## Selection by volume per atom within a set of crystals of two elements

The aim was to find, among 10 crystals of two elements, a crystal whose volume per atom equals 15.51 Å³ to within 0.30 Å³. Each candidate was calculated in turn using SCAN+rVV10 in VASP. Below, the candidates are listed together with their previously known mean atomic mass.

```
candidate	structure	mean atomic mass (u)
TiS2	Cm	37.33
SiO2	P3_221	20.03
TiSi2	Fddd	34.68
Ga6Mo	Fm-3m	73.47
TiN	WC type	30.94
SeO2	Aea2	36.99
PtS2	CdI2 type	86.40
SnF3	Fm-3m	43.93
TiMo	Cmmm	71.91
ZnS	P6_3mc	48.72
```

For crystals of two elements, previous calculations indicate that those with a higher mean atomic mass mostly also have a larger volume per atom, and the next candidate was chosen on this basis.

The initial candidate was PtS2, whose volume per atom came out at 18.89 Å³.

To lower the value, a candidate with a lower mean atomic mass was selected. TiMo, with 71.91 u, gave 15.66 Å³.

This crystal thus satisfies the target of 15.51 Å³ and concludes the search.